We look for a crystal among 10 crystals of three elements whose density is 3.89 g/cm³, to within 0.10 g/cm³. Candidates are calculated one by one with r2SCAN+D4 in VASP 6.6.1. The mean atomic mass of each candidate is already known and is listed below.

```
candidate             mean atomic mass (u)
Si4Se7S (P3m1)                          58
MgH2O2 (P-3m1)                          12
CsKTe (half-Heusler)                   100
InAu2Bi3 (P4/mmm)                      189
GaTlS2 (P3m1)                           85
Si2Te3S (Cm)                            79
SrHF (half-Heusler)                     36
MgHgSe2 (P3m1)                          96
AlInAs2 (P-4m2)                         73
Al2AsP (R-3m)                           40
```

The choice is guided by what earlier results show for crystals of three elements: where the mean atomic mass is higher, the density is mostly higher as well.

First we calculate MgH2O2, which gives 2.49 g/cm³. Since the value falls short of the target, SrHF was taken next because of its higher mean atomic mass of 36 u. The result is 3.66 g/cm³. Drawing a straight line through the last two results, we expect the target near a mean atomic mass of 41 u. Al2AsP, with 40 u, is the nearest remaining candidate and gives 3.93 g/cm³. So this is the crystal that was looked for, and no further candidates need to be checked.